We search 11 crystals that contain vanadium for a net spin moment per atom of 0.338 μB, within 0.020 μB. Candidates are calculated one by one with PBEsol in VASP 6.6.1.

Earlier calculations give the volume per atom of each candidate:

| candidate | structure | volume per atom (Å³) |
|---|---|---|
| VSi4C5 | R3m | 10.592 |
| Ca2VGeO6 | P4/mmm | 10.601 |
| TaVO4 | I4_1md | 10.870 |
| NbVO4 | P-42_1m | 10.753 |
| HfTi2VO8 | P2/m | 10.690 |
| V2Zn5In | C222 | 15.196 |
| NbVIr2O8 | Pmmm | 10.719 |
| RbVBr3 | P6_3/mmc | 29.458 |
| TiVCo4Sn2 | P4/nmm | 13.295 |
| VGaPt2 | Heusler | 14.604 |
| ZrHf2TiVN5 | Imm2 | 10.553 |

Among crystals that contain vanadium, those with a larger volume per atom mostly have a larger net spin moment per atom, according to earlier results. The search follows this.

The first calculation, for V2Zn5In, gives a net spin moment per atom of 0.609 μB.

Since the value is too high, the next candidate has a smaller volume per atom. That is ZrHf2TiVN5, with 10.553 Å³. Its result is 0.093 μB.

A straight line through the last two results puts the target at a volume per atom of about 12.758 Å³. The closest remaining candidate is TiVCo4Sn2, at 13.295 Å³. It gives 0.607 μB.

A linear estimate from the last two points gives a volume per atom of about 11.860 Å³. Of those left, TaVO4 comes nearest, with 10.870 Å³. It gives 0.333 μB.

So this crystal is the one. The search took four runs.